This search goes through 9 crystals that contain aluminium to find one whose Fermi velocity is 2.2 ×10⁵ m/s, within 0.2 ×10⁵ m/s. Candidates are run one at a time with PBEsol in GPAW 26.7.0.

Earlier calculations give the volume per atom of each candidate, listed in the table below.

\begin{tabular}{lrr}
\hline
candidate & structure & volume per atom (Å³) \\
\hline
Al2CoPt & P4/mmm & 12.9 \\
MnAlCu2 & Heusler & 12.6 \\
AlAs & NiAs type & 18.1 \\
AlCo2Cu & P4/mmm & 11.1 \\
TaAl & R-3m & 16.9 \\
Mn2Al & I4/mmm & 11.3 \\
AlCoRh & P3m1 & 12.6 \\
Ti2AlMo & Heusler & 15.6 \\
AlBiAsP & Pmm2 & 27.1 \\
\hline
\end{tabular}

To choose the next candidate, the workflow relies on earlier results for crystals that contain aluminium: in these, a larger volume per atom mostly comes with a higher Fermi velocity.

The first candidate is TaAl, and its Fermi velocity comes out as 4.9 ×10⁵ m/s. Too high, so we choose a smaller volume per atom. The next candidate is AlCo2Cu (11.1 Å³), which gives 1.9 ×10⁵ m/s. Fitting a straight line to the last two results places the target at a volume per atom of about 11.7 Å³. Mn2Al, at 11.3 Å³, is the closest of those left, and its result is 2.3 ×10⁵ m/s. This is the crystal the search was looking for.